For Al3GaSb2As2 (Cmm2), we search for the biaxial strain in the (001) plane that gives a minimum direct gap of 0.36 eV within 0.01 eV. The runs use PBEsol in GPAW. Calculations are available only at 0, +1.2, +2.4 and +3.6 %.

At +3.6 %, the result is 0.25 eV.

The search began at an end of the available settings. That result falls short of the target. The next candidate is +1.2 %, on the only side left. It yields 0.47 eV.

The last two runs suggest, by a straight line, about +2.4 %. The closest setting we can use is +2.4 %. It yields 0.36 eV.

It matches the target of 0.36 eV within the tolerance. No further runs are needed.

A full list of the runs, in order, is given below.

| strain (%) | minimum direct gap (eV) |
|---|---|
| 3.6 | 0.25 |
| 1.2 | 0.47 |
| 2.4 | 0.36 |